# Worked exercise: searching crystals that contain aluminium for a given formation energy

There are 12 candidates, all of them crystals that contain aluminium. We want one with a formation energy of -0.3805 eV/atom, accurate to 0.0800 eV/atom. The calculations use PBEsol, run in VASP.

Earlier calculations give the volume per atom of each candidate. The table below lists these values.

| candidate | volume per atom (Å³) |
|---|---|
| AlCuPt2 (P3m1) | 14.002 |
| ScAl3Ir4 (Im-3m) | 14.041 |
| TaNbAl2O8 (Pnc2) | 10.029 |
| Zr4HfAlN6 (Pm) | 11.240 |
| Al5Sb3As2 (Imm2) | 26.592 |
| Cs2LiAlI6 (P4/mmm) | 38.243 |
| AlB4P4N (R3m) | 11.522 |
| ScTaAlAs (Pmmn) | 18.772 |
| Al2In4Sb3As3 (P3m1) | 29.604 |
| Al2SnPbO6 (R32) | 10.631 |
| ScAl2InN4 (Cm) | 12.584 |
| Al6CoNi3Rh2 (Pmm2) | 12.206 |

Among crystals that contain aluminium, a larger volume per atom mostly goes with a higher formation energy. This is known from earlier results. It helps us choose the next candidate.

The first candidate is Zr4HfAlN6. Its formation energy comes out as -1.7867 eV/atom. This is too low. So we choose a crystal with a larger volume per atom: Al5Sb3As2, with 26.592 Å³. It gives -0.2198 eV/atom. Too high. Next comes ScTaAlAs, with a smaller volume per atom of 18.772 Å³. It yields -0.3496 eV/atom. This is within the tolerance. So this crystal is the one we were looking for.